Target: a density of 7.092 g/cm³ for SnPbTeSe (P4/mmm), within 0.009 g/cm³. Setting varied: strain along [110] under uniaxial stress. Method: PET-MAD-S 1.6 in UPET 0.3.1. The data set covers -1, 0, +1 and +2 % and no other settings.

Run 1 is at +2 %. The result is 6.925 g/cm³.

Because stretching a crystal usually lowers its density, a value that is too low calls for a move to +1 %. The run with +1 % gives 6.981 g/cm³.

The last two runs give a linear estimate of about -1.0 %. The next run is at -1 %, the nearest available setting. It gives 7.098 g/cm³.

This is close enough to 7.092 g/cm³. The search is complete.